At which biaxial strain in the (100) plane does Sn4PbTe5 (I4/mmm) have a mean nearest-neighbour distance of 3.1821 Å? We accept a deviation of 0.0020 Å. The calculations use PBEsol in VASP. You can run the calculation at 0, +1, +2 and +3 %, but at no other setting.

First we calculate at 0 %. This gives 3.1399 Å. So far the result is too low. We use a known fact here: stretching a crystal usually moves its atoms apart. This points to +2 %, which gives 3.1753 Å. The step helped, but not enough. The next run is further on, at +3 %. It gives 3.1818 Å. The result is within the tolerance. The search is done.